The task is to find the thickness of a film with (10-10) faces at which InP (wurtzite) has a band gap of 1.81 eV, to within 0.03 eV. The band gap is calculated with HSE06@PBE in GPAW 26.7.0. The structures used here come from an earlier relaxation with LDA. Calculations can only be carried out at the following settings: 3.6, 7.1, 10.7 and 14.2 Å.

At 3.6 Å, the first calculation gives 2.53 eV. Next comes 7.1 Å, which gives 1.93 eV. It is chosen because the first run, made at the extreme setting, gave a value that was too high, so only settings on the opposite side are left to try. The direction was right, the step too short. A run at 10.7 Å, further in the same direction, gives 1.81 eV. This meets the target of 1.81 eV within the tolerance, and the search ends.